For ZnCdTeSe (R3m), the biaxial strain in the (0001) plane is varied until the volume per atom is 29.96 Å³ within 0.06 Å³. Each run is a PBE calculation in VASP 6.6.1. Possible settings: -1.6, -0.8, 0, +0.8 and +1.6 % only.

Starting at 0 %: 29.63 Å³. Current result too low, and stretching a crystal usually gives it more volume, so the search moves to +1.6 %. Result: 30.27 Å³. Drawing a straight line through the last two results puts the target near +0.83 %. Next run at +0.8 %, the nearest available, gives 29.95 Å³. Close enough to 29.96 Å³, and the search stops here.